**Finding the biaxial strain in the (10-10) plane that gives ZnS (wurtzite) the wanted mean nearest-neighbour distance**

This part looks for the biaxial strain in the (10-10) plane that gives ZnS (wurtzite) a mean nearest-neighbour distance of 2.3134 Å, within 0.0006 Å. All runs use PBEsol in VASP. The settings we can compute are limited to -0.75, 0, +0.75 and +1.5 %.

The starting point is +1.5 %, with a result of 2.3262 Å. So far the result is too high. We know that stretching a crystal usually moves its atoms apart, and that points the search toward +0.75 %. The run with +0.75 % gave 2.3234 Å.

The direction was right, the distance too short. A run further along at 0 % gives 2.3201 Å. We are getting closer but have not reached the target yet, so we continue to -0.75 %, which gives 2.3133 Å. That is within the tolerance, so the search stops here.